# Search of crystals that contain barium by band gap

Task: among 10 crystals that contain barium, find one with a band gap of 2.265 eV, within 0.070 eV. Each candidate is calculated in turn with AK13 in VASP 6.6.1. The crystal structures were relaxed beforehand with a different method, r2SCAN.

The table below gives the known mean atomic mass of each candidate.

```
candidate,mean atomic mass (u)
BaBi (P-6m2),173.16
Ba2CuAgO3 (Cm),70.58
BaAs (P-6m2),106.13
Ba2Ag2O3 (C2/m),76.91
BaP (P-6m2),84.15
Ba2Cu2O3 (C2/m),64.25
BaTiO3 (P4mm),46.64
BaSb (P-6m2),129.55
BaSnO3 (R-3),60.81
BaSnO3 (cubic perovskite),60.81
```

Among crystals that contain barium, earlier results link mean atomic mass and band gap. A higher mean atomic mass mostly means a smaller band gap. We pick candidates on that basis.

First candidate: BaP. Result: 1.617 eV.

That is too low. So a crystal with a lower mean atomic mass is next: BaSnO3 (cubic perovskite), with 60.81 u. It gives 1.660 eV.

The result is below the target. We pick a crystal with a lower mean atomic mass. This is BaTiO3, at 46.64 u. It gives 2.258 eV.

This crystal fits. The search stops here.